Finding the share of Sb replaced by As at which AlGa2InSb4 (Cm) attains a chosen bulk modulus

Using PBE in the unnamed code, I searched for the share of Sb replaced by As at which the calculated bulk modulus of AlGa2InSb4 (Cm) equals 58 GPa to within 1 GPa. Calculations can be carried out only at the following settings: 0, 25, 50, 75 and 100 %.

The first run, at 50 %, gave 50 GPa. The result is too low, but one point cannot show the direction of change, so I added a run at 75 %. This gave 53 GPa. I continued in the same direction to 100 %, as the last step had not gone far enough. This yielded 58 GPa. With this value inside the tolerance, I stopped the search after three runs in total.